### Share of Sn replaced by Sb and the formation energy of InAuSn (Amm2)

This search looked for the share of Sn replaced by Sb that brought the formation energy of InAuSn (Amm2) to -0.18 eV/atom, within 0.01 eV/atom, using PBEsol calculations in VASP 6.6.1. Runs were possible only at 0, 25, 50, 75 and 100 %.

The first run, at 0 %, gave -0.21 eV/atom.
Because the first run had already used an extreme setting and its value was too low, the search could only move in one direction. The next run used 25 %, which gave -0.18 eV/atom.
The result matched the target of -0.18 eV/atom within the tolerance, and no further runs were made.